## Target maximum zone-centre phonon frequency without LO shift among crystals of four elements

We search 13 crystals of four elements for a maximum zone-centre phonon frequency without LO shift of 446.6 cm⁻¹ within 20.0 cm⁻¹. The maximum zone-centre phonon frequency without LO shift of each candidate is calculated separately with PBEsol in GPAW.

For each candidate, the bulk modulus has been calculated before. These values are summarised in the table that follows.

| candidate | structure | bulk modulus (GPa) |
|---|---|---|
| Zn3TeSeS | P3m1 | 63 |
| AlIn2AsN2 | I-4m2 | 111 |
| ZrSiN2F2 | Fdd2 | 144 |
| NiCuAgSn | F-43m | 140 |
| LiCrPBr | P3m1 | 54 |
| SnPb2Te2S | P-3m1 | 50 |
| Al2InAsP2 | Cm | 76 |
| B3SbAsP | P3m1 | 133 |
| Al3SbAsP | P3m1 | 68 |
| Na2Li2TeSe | R3m | 26 |
| MgZnCd2Te4 | P3m1 | 40 |
| ZnCdHgSe3 | Imm2 | 56 |
| ScAl2InO6 | P-3m1 | 204 |

Earlier results are available for crystals of four elements. They show that the maximum zone-centre phonon frequency without LO shift mostly rises with the bulk modulus, so a higher bulk modulus points to a higher maximum zone-centre phonon frequency without LO shift. This guides the selection.

For ZrSiN2F2, the first candidate, the maximum zone-centre phonon frequency without LO shift is 1034.9 cm⁻¹. The value lies above the target. The next choice is Na2Li2TeSe, with a lower bulk modulus of 26 GPa. It gives 278.4 cm⁻¹. The value lies below the target. The next choice is ZnCdHgSe3, with a higher bulk modulus of 56 GPa. It gives 202.7 cm⁻¹. Against expectation, the result for ZnCdHgSe3 is further from the target. The bulk modulus gives only a rough guide. Since the value is too low, AlIn2AsN2 is taken next for its higher bulk modulus of 111 GPa. The result is 551.0 cm⁻¹. The last two results, joined by a straight line, point to a bulk modulus of about 95 GPa. Al2InAsP2 is nearest among those left (76 GPa) and gives 436.3 cm⁻¹. This crystal is the one that was sought. Its value matches the target of 446.6 cm⁻¹ within the tolerance.